We look for a crystal among 12 crystals that contain zirconium whose mean nearest-neighbour distance is 2.09 Å, to within 0.03 Å. Each candidate is calculated in turn, using PET-OMAD-S in UPET 0.3.1. Below, the candidates are listed with their known mean atomic mass.

| candidate | structure | mean atomic mass (u) |
|---|---|---|
| ZrHfO4 | P2_1 | 55.62 |
| ZrPbSe3 | P6_3/mmc | 107.07 |
| ScZr3B2C4 | Amm2 | 38.83 |
| ZrSi2 | I4/mmm | 49.13 |
| Zr5HfN6 | P-6m2 | 59.89 |
| Sr2ZrTiO6 | I4/m | 41.03 |
| ZrTaC2 | Pmm2 | 74.05 |
| Zr2Ti2C3N | R-3m | 41.03 |
| Zr3TeSe3S2 | R3 | 78.03 |
| Zr2SiGe3N8 | Cm | 38.61 |
| Zr4Al2CN | P-3m1 | 55.61 |
| ZrSiGe4N8 | R3m | 37.28 |

Earlier results for crystals that contain zirconium show that those with a higher mean atomic mass mostly have a larger mean nearest-neighbour distance. This trend guides the choice of candidates. The first candidate is Zr3TeSe3S2. Its mean nearest-neighbour distance comes out as 2.62 Å. This is too high. A crystal with a lower mean atomic mass is next: Sr2ZrTiO6, with 41.03 u. It gives 2.10 Å. The tolerance is met by this crystal. The search took two runs in total.